# MnFeNi5Pt (P4/mmm): biaxial strain in the (100) plane required for a target mean nearest-neighbour distance

The aim is the biaxial strain in the (100) plane that brings the mean nearest-neighbour distance of MnFeNi5Pt (P4/mmm) to 2.48 Å, within 0.01 Å. Calculations with PBEsol in VASP answer this. Computations were restricted to -3, -2, -1 and 0 %.

Starting at -3 %, the result is 2.43 Å.

The current value is too low, and stretching a crystal usually moves its atoms apart. Accordingly, -2 % is tried next and yields 2.46 Å.

A linear estimate from the last two runs puts the target at about -1.3 %. The nearest setting available is -1 %, which gives 2.48 Å.

This meets the target within tolerance, which ends the search.